# The thickness of a film with (001) faces at which Sr2NF (Fd-3m) attains a chosen minimum direct gap

Here the question is at which thickness of a film with (001) faces the minimum direct gap of Sr2NF (Fd-3m) comes to 1.353 eV (within 0.020 eV). Calculations with HSE06 in the unnamed plane-wave code provide the answer. Runs are available at 5.3, 7.9, 10.6 and 13.2 Å and at no other settings.

Our first calculation was done at 7.9 Å. It yields 1.584 eV. The result is above the target, but from one run the direction to take is unclear. A run at 13.2 Å gives 1.698 eV. This was a step in the wrong direction. Going to the other side instead, at 5.3 Å, gives 1.359 eV. That result lies within the tolerance, and no further runs were needed. The search took three runs in total.